# Memo: strain along [0001] under uniaxial stress needed to reach a target density for ScFeBi2O6 (R3)

Question: at which strain along [0001] under uniaxial stress does the density of ScFeBi2O6 (R3) reach 7.764 g/cm³, within 0.009 g/cm³? Calculations with PBEsol in VASP are used to answer it. Runs are available only at -1.2, 0, +1.2 and +2.4 %.

The first run, at 0 %, gives 7.891 g/cm³.

Current result: too high. It is known that stretching a crystal usually lowers its density. That points to +1.2 %, which gives 7.830 g/cm³.

The next setting comes from a straight line through the last two runs, which hits the target at roughly +2.5 %. Nearest available is +2.4 %, with 7.768 g/cm³.

This lies within tolerance of the target of 7.764 g/cm³, and the search ends after three runs.